## Which pressure gives Ba2ZrTiO6 (P4/mmm) the wanted minimum direct gap

This entry searches for the pressure at which Ba2ZrTiO6 (P4/mmm) has a minimum direct gap of 2.450 eV, within 0.005 eV. All runs use PBEsol in VASP 6.6.1. Runs are available only at 0, 4, 8, 12 and 16 GPa.

At 4 GPa, the first run gives 2.374 eV. The result is too low. One point does not give a direction. So the next run is at 0 GPa, giving 2.321 eV. A straight line through the last two runs reaches the target at about 9.7 GPa. The nearest setting available is 8 GPa. It gives 2.419 eV. A linear estimate from the last two runs puts the target at about 10.5 GPa. The next run is at 12 GPa, the nearest setting. Result: 2.436 eV. A straight line through the two latest runs meets the target at about 15.3 GPa. At 16 GPa, the nearest setting, the run gives 2.449 eV. That is close enough to 2.450 eV. Search done after five runs.

Each run from the text above is listed here in the order it was done.

```
pressure (GPa)  minimum direct gap (eV)
4                                 2.374
0                                 2.321
8                                 2.419
12                                2.436
16                                2.449
```